## Ionisation energy of AlAs (wurtzite) and the thickness of a film with (10-10) faces required for a given value

The task is to find the thickness of a film with (10-10) faces at which AlAs (wurtzite) has an ionisation energy of 5.281 eV, to within 0.004 eV. The answer is sought through PBE calculations in SIESTA 5.4.2. Structural relaxation had been carried out earlier with PBEsol. Only the settings 6.9, 10.4, 13.9 and 17.4 Å may be used for the runs.

Starting at 13.9 Å, one obtains 5.208 eV.

Since the result is too low and its trend with the setting is not yet known, a further run follows at 6.9 Å, with 5.283 eV.

This falls within the tolerance of the target, so the search ends.